**Finding the share of Cd replaced by Mg at which Cd2PbO4 (spinel) reaches a given density**

At what share of Cd replaced by Mg does the density of Cd2PbO4 (spinel) reach 7.463 g/cm³, within 0.090 g/cm³? To be settled by LDA calculations in VASP. We are restricted to 0, 25, 50, 75 and 100 %. Any other setting cannot be run.

First run at 75 %: 7.040 g/cm³. Since the value is too low and one run cannot show the trend, a run at 50 % follows. It gives 7.490 g/cm³. This is close enough to 7.463 g/cm³, so the search ends here, after two runs. By interpolation between the runs, the setting for exactly 7.463 g/cm³ is about 51.5 %.